**Strain along [11-20] under uniaxial stress needed to reach a target minimum direct gap in InGaZnO4 (R3m)**

The task is to find the strain along [11-20] under uniaxial stress at which InGaZnO4 (R3m) has a minimum direct gap of 1.12 eV, to within 0.01 eV. The calculations use AM05 in Quantum ESPRESSO 7.5. Before these calculations, the structures had been relaxed with another method, r2SCAN. Calculations are available only at the following settings: -4.5, -3, -1.5 and 0 %.

The search starts at 0 %, and the value there is 1.23 eV. The search began at one boundary of the settings, where the value proved too high. Moving to the only side left, it tries -3 % and finds 1.17 eV. Drawing a straight line through the last two points gives about -5.5 % for the target. The nearest setting we can use is -4.5 %. It gives 1.13 eV. That result is close enough to the target of 1.12 eV, and no further runs are needed.